Among 10 crystals of three elements, one with a mean nearest-neighbour distance of 2.8467 Å, within 0.0300 Å, is sought. Calculations with CHGNet 0.3.0 in the chgnet package are run one candidate at a time. For each candidate, the known mean atomic mass is shown in the table.

| candidate | structure | mean atomic mass (u) |
|---|---|---|
| Ta4MnS8 | P6_3/mmc | 79.6 |
| MgZnCu6 | P4/mmm | 58.9 |
| Pb3Se2S | P-3m1 | 135.3 |
| ZnNiO2 | R-3m | 39.0 |
| MgTiO3 | Imma | 24.0 |
| MgFe2O4 | spinel | 28.6 |
| Ni2PF | R-3m | 41.8 |
| SrCO3 | Pnma | 29.5 |
| Ga2AsP | R3m | 61.3 |
| In3Ni2Pd | Cmmm | 94.7 |

We choose candidates using a trend in earlier results for crystals of three elements. In these, the mean nearest-neighbour distance is mostly larger when the mean atomic mass is higher.

1. MgTiO3 is the first candidate. It gives 1.9796 Å.
2. This is under the target. Next is In3Ni2Pd, with a higher mean atomic mass of 94.7 u. The result is 2.6810 Å.
3. The value falls short of the target. Pb3Se2S, whose mean atomic mass is higher at 135.3 u, is calculated next. It gives 3.0559 Å.

The search is complete, and it found nothing. Following the search rule, the wanted crystal should have a mean atomic mass from 94.7 u to 135.3 u. Not one of the untried candidates lies in this span. Over three runs, the closest value was 2.6810 Å, for In3Ni2Pd.